The question was which of 14 crystals that contain titanium reaches a maximum zone-centre phonon frequency without LO shift of 1264.03 cm⁻¹ within 20.00 cm⁻¹, and we answered it by calculating one candidate at a time with SevenNet-l3i5 in SevenNet. For each candidate the mean nearest-neighbour distance is already known from earlier calculations:

<table>
<tr><th>candidate</th><th>structure</th><th>mean nearest-neighbour distance (Å)</th></tr>
<tr><td>ZrTi3Si4</td><td>Pmmm</td><td>2.660</td></tr>
<tr><td>Ti3C2N</td><td>I4/mmm</td><td>2.147</td></tr>
<tr><td>TiVSi3Ge</td><td>C2</td><td>2.534</td></tr>
<tr><td>BaSrTiSnO6</td><td>Pmm2</td><td>2.134</td></tr>
<tr><td>HfTi2Pb3O9</td><td>P4/mmm</td><td>2.153</td></tr>
<tr><td>TiC2O6</td><td>C222</td><td>1.426</td></tr>
<tr><td>KLaTi2O6</td><td>I-42m</td><td>2.104</td></tr>
<tr><td>Hf2Ti2CN3</td><td>R-3m</td><td>2.201</td></tr>
<tr><td>TiPd7</td><td>Fm-3m</td><td>2.790</td></tr>
<tr><td>Ca2ZrTiO6</td><td>Pmm2</td><td>2.011</td></tr>
<tr><td>Sr2TiGeO6</td><td>Fm-3m</td><td>2.092</td></tr>
<tr><td>TiMoP2</td><td>Imm2</td><td>2.458</td></tr>
<tr><td>TiNb2RuO8</td><td>P2/m</td><td>1.988</td></tr>
<tr><td>MgTiO3</td><td>cubic perovskite</td><td>2.080</td></tr>
</table>

Among crystals that contain titanium, a larger mean nearest-neighbour distance has mostly gone with a lower maximum zone-centre phonon frequency without LO shift in earlier results, and this guides which candidate to try.

A first calculation for Sr2TiGeO6 yields a maximum zone-centre phonon frequency without LO shift of 776.52 cm⁻¹.

The value is below the target, and the next candidate therefore has a smaller mean nearest-neighbour distance. For TiC2O6, with 1.426 Å, the result is 1261.01 cm⁻¹.

This is within the tolerance, so the crystal sought has been found after two runs.